**Finding a chosen minimum optical phonon frequency among crystals of space group P-3m1**

The aim is to find, among 10 crystals of space group P-3m1, a crystal whose minimum optical phonon frequency is 71 cm⁻¹, to within 9 cm⁻¹. Candidates are calculated one after the other using LDA in SIESTA.

The table below lists the bulk modulus of each candidate, taken from earlier calculations.

| candidate | bulk modulus (GPa) |
|---|---|
| ReSeS | 63.00 |
| SiGe | 82.15 |
| PtSn2S6 | 50.40 |
| ZrMoN2 | 316.08 |
| TiMoN2 | 359.22 |
| Pt2Bi2Te5 | 70.18 |
| In2SeS | 32.97 |
| HfMoN2 | 329.66 |
| TiVN2 | 327.26 |
| Pb3SeS2 | 62.39 |

Earlier results for crystals of space group P-3m1 show that those with a higher bulk modulus mostly have a higher minimum optical phonon frequency, which helps guide the choice. The first crystal calculated is ReSeS. Its minimum optical phonon frequency is 26 cm⁻¹. Too low. Moving to a higher bulk modulus, the next choice is SiGe (82.15 GPa), which yields 73 cm⁻¹. That is close enough to 71 cm⁻¹, which makes this the crystal the search was after.